The task is to find a crystal with a substitution energy of 2.1 eV, within 0.3 eV. There are 11 point defects in crystals that contain aluminium to choose from. We calculate them one by one with r2SCAN in VASP. The distance to the site's neighbours of every candidate is known from earlier calculations. Here they are.

| candidate | crystal structure | defect | mean distance to neighbours (Å) |
|---|---|---|---|
| AlGa2As3 | P6_3mc | In-doped, cell of 36 atoms | 2.603 |
| AlGaInAs3 | Pm | Zn-doped, cell of 24 atoms | 2.466 |
| ZrAl3 | Cu3Au type | Lu-doped, cell of 32 atoms | 2.904 |
| Al3SbAsP | P3m1 | Sn-doped, cell of 24 atoms | 2.598 |
| AlInCdO4 | Imma | P-doped, cell of 28 atoms | 2.413 |
| ThAl2Au2 | P4/nmm | Cd-doped, cell of 30 atoms | 2.671 |
| AlGa2InO6 | R3 | Pb-doped, cell of 40 atoms | 2.266 |
| TiAl | P4/mmm | In-doped, cell of 32 atoms | 2.899 |
| ZrAl | WC type | V-doped, cell of 36 atoms | 2.938 |
| AlCo | CsCl type | Cd-doped, cell of 32 atoms | 2.534 |
| Al2O3 | R-3 | N-doped, cell of 40 atoms | 1.976 |

Among point defects in crystals that contain aluminium, a larger distance to the site's neighbours mostly goes with a lower substitution energy. Earlier results show this. It guides our choice. The search begins with In-doped AlGa2As3, which gives 0.2 eV. The value is below the target. Next comes P-doped AlInCdO4, whose distance to the site's neighbours is smaller at 2.413 Å. The result is 6.6 eV. The straight line through the last two results reaches the target at a distance to the site's neighbours of about 2.547 Å, and Cd-doped AlCo (2.534 Å) is closest among those left. It gives 2.8 eV. A linear estimate through the two most recent results gives a distance to the site's neighbours of about 2.556 Å. Of the candidates still available, Sn-doped Al3SbAsP lies nearest at 2.598 Å, and its result is 2.3 eV. With this crystal the search is complete.